### Looking through films that contain sulfur for a given electron affinity

Among 11 films that contain sulfur, I searched for one with an electron affinity of 4.67 eV, within 0.10 eV. The calculations used PBEsol in SIESTA, one candidate per run. I took structures that had already been relaxed with PBE. Each candidate's band gap is known from earlier calculations, as follows:

\begin{tabular}{lrrr}
\hline
candidate & crystal structure & film & band gap (eV) \\
\hline
KLi2PS4(100) & I-42m & 6.5 Å & 2.704 \\
Ge4Se5S3(100) & C2 & 15.3 Å & 1.355 \\
Zn4CdTeS4(010) & R3m & 4.0 Å & 2.817 \\
Mg2SeS(11-20) & P3m1 & 8.3 Å & 3.036 \\
CsGaS2(001) & C2/c & 11.0 Å & 2.762 \\
In2S3(0001) & R-3c & 11.9 Å & 0.791 \\
RbLuSO(11-20) & R3m & 5.5 Å & 2.070 \\
MgBe2Pb2S5(100) & C2/m & 6.4 Å & 0.656 \\
Ga2S3(010) & Cc & 13.1 Å & 1.716 \\
AlCuS2(110) & I-42d & 5.7 Å & 1.115 \\
SnPb4Se3S2(11-20) & R-3m & 4.3 Å & 1.442 \\
\hline
\end{tabular}

The choice was guided by earlier results for films that contain sulfur. In those, a larger band gap mostly came with a smaller electron affinity.

The search began with RbLuSO(11-20). That gives 1.80 eV.

The result is below the target. I moved to a crystal with a smaller band gap, MgBe2Pb2S5(100) with 0.656 eV. It comes out at 4.73 eV.

This is the one. The search among the crystals stops here.